**Search among films that contain indium for a target surface energy**

The aim was to find, among 11 films that contain indium, one whose surface energy is 0.414 J/m² to within 0.030 J/m². I used PET-MAD-S 1.6 in UPET and calculated one candidate at a time.

The following table shows, for every candidate, the mean nearest-neighbour distance known from earlier calculations.

| candidate | crystal structure | film | mean nearest-neighbour distance (Å) |
|---|---|---|---|
| InC(0001) | P6_3/mmc | 7.5 Å | 2.22 |
| InAlN2(100) | Pmn2_1 | 6.6 Å | 1.89 |
| Al2In3As2P3(11-20) | R3m | 6.1 Å | 2.44 |
| Sc2InN3(010) | Immm | 9.1 Å | 2.22 |
| In5As3P2(11-20) | R3m | 8.5 Å | 2.57 |
| ScInN2(110) | P4/mmm | 6.8 Å | 2.24 |
| Sc3In2N5(110) | I4/mmm | 9.1 Å | 2.22 |
| TaInS2(11-20) | P-6m2 | 10.0 Å | 2.53 |
| GaInSb2(11-20) | P3m1 | 9.1 Å | 2.69 |
| AlInSbAs(11-20) | R3m | 4.4 Å | 2.52 |
| GaInBAs3(11-20) | P3m1 | 5.9 Å | 2.27 |

I relied on a trend seen in earlier results for films that contain indium: where the mean nearest-neighbour distance is larger, the surface energy mostly falls.

1. The first candidate is Sc2InN3(010), and its surface energy comes out as 1.213 J/m².
2. Too high, so I looked for a larger mean nearest-neighbour distance and took GaInSb2(11-20) (2.69 Å). The result is 0.422 J/m².

This crystal meets the target of 0.414 J/m², and I ended the search here.